Of 11 crystals of space group P3m1, I want the one whose mean nearest-neighbour distance is 2.06 Å, within 0.03 Å. Calculations with WC in SIESTA are done for one candidate at a time.

Here is the mean atomic mass of each candidate, known beforehand.

| candidate | mean atomic mass (u) |
|---|---|
| GeSn | 95.7 |
| MgSiN2 | 20.1 |
| Zn5CdO6 | 44.6 |
| CrMo7N8 | 52.2 |
| In2Co2NiAu | 100.5 |
| ZnBeTeSe | 70.2 |
| NbSi5C6 | 25.4 |
| MgCd3Cu2O6 | 48.7 |
| AlGaBi2 | 128.7 |
| InNi2AgSb | 92.4 |
| ZnCdSe2 | 83.9 |

Among crystals of space group P3m1, the mean atomic mass and the mean nearest-neighbour distance have mostly risen together in earlier results: where the mean atomic mass is higher, the mean nearest-neighbour distance is usually larger. The search uses this as a guide. The first candidate is MgSiN2, and its mean nearest-neighbour distance comes out as 1.79 Å. Too low, so I pick MgCd3Cu2O6, whose mean atomic mass is higher at 48.7 u. Its result is 2.05 Å. That matches the target of 2.06 Å, and the search stops after two runs.